Among 10 crystals that contain titanium, one with a formation energy of −3.08 eV/atom is sought. The tolerance is 0.10 eV/atom. Candidates are calculated one after the other with WC in SIESTA.

The table below gives the known mean atomic mass of each candidate.

```
candidate   structure  mean atomic mass (u)
TiVMoSi6           P2                 40.36
TiNb7N8          Cmmm                 50.64
Zr3Ti5Si8          Pm                 46.11
Zr2TiNbO8         I-4                 37.60
TiMo        CsCl type                 71.91
TiNb3O8          C222                 37.88
TiNbGe2          Pmm2                 71.51
Sr3TiNb2O9      P-3m1                 42.70
TiNiSi           Pnma                 44.88
ZrHfTi4N6          Cm                 45.44
```

Earlier results for crystals that contain titanium show a trend. Those with a higher mean atomic mass mostly have a higher formation energy. This guides the choice. The rule applies only to crystals that contain titanium. A first calculation for TiNiSi gives −0.91 eV/atom. That is too high. The next candidate has a lower mean atomic mass. It is Zr2TiNbO8, with a mean atomic mass of 37.60 u. It gives −3.24 eV/atom. A straight line through the last two results puts the target at a mean atomic mass of about 38.10 u. Of the remaining candidates, TiNb3O8 comes nearest, at 37.88 u. It gives −2.84 eV/atom. In total, three runs were made. None produced the wanted crystal. Judging by the results and the guiding rule, the mean atomic mass sought lies between 37.60 u and 37.88 u. No remaining candidate has a mean atomic mass in that span. The closest value, −3.24 eV/atom, belongs to Zr2TiNbO8.